## Screening crystals of space group P2 by density of states near the Fermi level

The task is to find, among 9 crystals of space group P2, one with a density of states near the Fermi level of 0.21 states/eV per atom ± 0.01 states/eV per atom. Candidates are calculated one by one with r2SCAN in the unnamed plane-wave code.

The table below gives the volume per atom of each candidate, taken from earlier calculations.

\begin{tabular}{lr}
\hline
candidate & volume per atom (Å³) \\
\hline
Si4GeSn3 & 25.53 \\
ZrTaVSi6 & 14.51 \\
ZrTiTaSi6 & 14.97 \\
TiNbWSi6 & 13.92 \\
TiVWSi6 & 13.25 \\
ZrTaNbSi6 & 15.11 \\
ZrTaMoSi6 & 14.69 \\
ZrTiWSi6 & 14.55 \\
HfTiWSi6 & 14.36 \\
\hline
\end{tabular}

For crystals of space group P2, earlier results link volume per atom and density of states near the Fermi level. A larger volume per atom usually comes with a lower density of states near the Fermi level. The next candidate is chosen on this basis. The search starts with Si4GeSn3, whose density of states near the Fermi level is 0.01 states/eV per atom. That is too low. The next candidate has a smaller volume per atom. It is ZrTiTaSi6, at 14.97 Å³, and it gives 0.28 states/eV per atom. The result lies above the target. Next is ZrTaNbSi6, with a larger volume per atom of 15.11 Å³. It gives 0.21 states/eV per atom. Its value meets the target of 0.21 states/eV per atom. This is the crystal that was looked for.